Finding a target ionisation energy among films that contain chlorine

The target is an ionisation energy of 5.0 eV, with a tolerance of 0.1 eV, among 10 films that contain chlorine. Each candidate is calculated separately with PBEsol in GPAW 26.7.0.

The table lists the band gap for each candidate, as obtained in earlier calculations.

```
candidate          crystal structure                    film  band gap (eV)
CaCl2(110)                  fluorite                   4.7 Å          4.765
Rb2LiRhCl6(10-10)              P-3m1                  11.9 Å          1.678
Rb2CdCl4(100)                 I4/mmm                   5.2 Å          3.552
Ba3Cl5F(10-10)                     –  14 Å, F at the surface          4.789
GeSnPCl(11-20)                   R3m                   3.9 Å          0.624
Ba2PCl(11-20)                   R-3m                   6.9 Å          0.533
Cd2PCl(11-20)                    R3m                   8.6 Å          1.009
CuCl(10-10)                 wurtzite                   6.4 Å          1.339
LiCl(001)                  rock salt                  12.8 Å          5.909
CdBiS2Cl(001)                   Pnma                  18.8 Å          0.941
```

For films that contain chlorine, earlier results link a larger band gap to a higher ionisation energy in most cases. This is used to pick the next candidate.

The first candidate is GeSnPCl(11-20), with an ionisation energy of 4.5 eV. Too low. The next candidate is Rb2LiRhCl6(10-10), whose band gap is larger at 1.678 eV, and it gives 5.2 eV. A straight line through the last two results puts the target at a band gap of about 1.377 eV. Of the remaining candidates, CuCl(10-10) comes closest with 1.339 eV, and it gives 5.1 eV. That is within the tolerance, so this crystal is the one being looked for.